## Mean nearest-neighbour distance of MoSeS (single layer) as a function of biaxial strain in its plane

Below, the biaxial strain in its plane is varied for MoSeS (single layer) until its mean nearest-neighbour distance lies within 0.0009 Å of 2.5079 Å. The calculations were done in tblite 0.8.0 with GFN1-xTB. Results can be looked up for the settings 0, +0.5, +1 and +2 %, but not for any intermediate setting.

The first run, at 0 %, gives 2.5016 Å. Given that the value is too low and that stretching a crystal usually moves its atoms apart, the appropriate next setting is +0.5 %. It yields 2.5058 Å. The last step went the right way but not far enough, so the next run is at +1 %, further on. It gives 2.5103 Å. For the settings available, 2.5079 Å cannot be hit. It lies between the results of the neighbouring settings +0.5 % and +1 %, and neither is within the tolerance. The nearest result is 2.5058 Å, from +0.5 %. Drawing a straight line between the two gives about +0.73 % for the target.